Finding the biaxial strain in the (001) plane that gives SrClF (P4/nmm) the wanted minimum direct gap

Task: find the biaxial strain in the (001) plane at which the minimum direct gap of SrClF (P4/nmm) reaches 5.63 eV, within 0.01 eV. We answer this with PBEsol calculations in FLEUR MaX-R8.1. The available settings are -2.4, -1.2, 0, +1.2 and +2.4 %. No other values can be used.

The first run is at 0 %. It gives 5.72 eV. Too high. With only one run, the direction is unknown. So we try +2.4 % next and get 5.82 eV. From the last two runs, a straight line points to about -2.2 %. We use -2.4 %, the nearest available setting. The result is 5.63 eV. With 5.63 eV at -2.4 %, the target is met. In total we made three runs.

The next table shows every run described above, in order.

```
strain (%)  minimum direct gap (eV)
0                              5.72
2.4                            5.82
-2.4                           5.63
```